The goal is a minimum direct gap of 1.19 eV, within 0.06 eV. We test 11 crystals that contain molybdenum one by one, using optB88-vdW in VASP. The structures come from an earlier relaxation with rVV10. For each candidate, the known mean atomic mass is given below.

```json
[
  {"candidate": "WMoO6", "structure": "P2_1/m", "mean atomic mass (u)": 46.97},
  {"candidate": "WMo3O12", "structure": "Pm", "mean atomic mass (u)": 41.48},
  {"candidate": "MoO3", "structure": "Pnma", "mean atomic mass (u)": 35.99},
  {"candidate": "WMo3Te3Se5", "structure": "P3m1", "mean atomic mass (u)": 104.11},
  {"candidate": "W3MoSe2S6", "structure": "P3m1", "mean atomic mass (u)": 83.15},
  {"candidate": "WMoSe4", "structure": "P-3m1", "mean atomic mass (u)": 99.28},
  {"candidate": "WMoS4", "structure": "P-3m1", "mean atomic mass (u)": 68.01},
  {"candidate": "WMoTe4", "structure": "P-3m1", "mean atomic mass (u)": 131.70},
  {"candidate": "WMoO6", "structure": "Pm", "mean atomic mass (u)": 46.97},
  {"candidate": "W3MoTeSe7", "structure": "Cm", "mean atomic mass (u)": 110.66},
  {"candidate": "MoO3", "structure": "P2_1/c", "mean atomic mass (u)": 35.99}
]
```

Earlier results for crystals that contain molybdenum show that a higher mean atomic mass mostly goes with a smaller minimum direct gap. This guides the choice.

1. The search begins with WMoO6 (P2_1/m), which gives 2.17 eV.
2. Since the value is too high, we try WMoSe4. Its mean atomic mass of 99.28 u is higher. The result is 1.16 eV.

The result is close enough to 1.19 eV, so this is the crystal looked for.